### Matching a required maximum atomic spin moment within crystals of space group Pm that contain tin

Which of 11 crystals of space group Pm that contain tin has a maximum atomic spin moment of 3.1 μB, to within 0.1 μB? Each candidate is calculated in turn with PBE in VASP.

Previously calculated values of the volume per atom are as follows for each candidate.

```
candidate     volume per atom (Å³)
Hf18Co5SiSn3                 19.66
CoPt7GeSn3                   16.82
Ti18Fe5Sn4                   16.76
Mn4Co4Si3Sn                  12.87
Co2Ag3PdSn2                  16.85
CoNi3Ag2Sn2                  15.09
Mn3Cu2AuSn2                  15.90
Fe3Mo3GeSn                   14.81
CoAg2Sn                      17.39
Zr18Co5Sn4                   20.68
Mn3Ni3Sn2                    14.20
```

Candidates are picked using a trend seen in earlier results for crystals of space group Pm that contain tin, where a larger volume per atom mostly goes with a smaller maximum atomic spin moment.

The first calculation, for CoNi3Ag2Sn2, gives a maximum atomic spin moment of 1.4 μB.

This is too low, so a crystal with a smaller volume per atom is tried next: Mn4Co4Si3Sn, whose volume per atom is 12.87 Å³. It gives 3.1 μB.

This crystal is therefore the one that was looked for, and no further candidates need checking.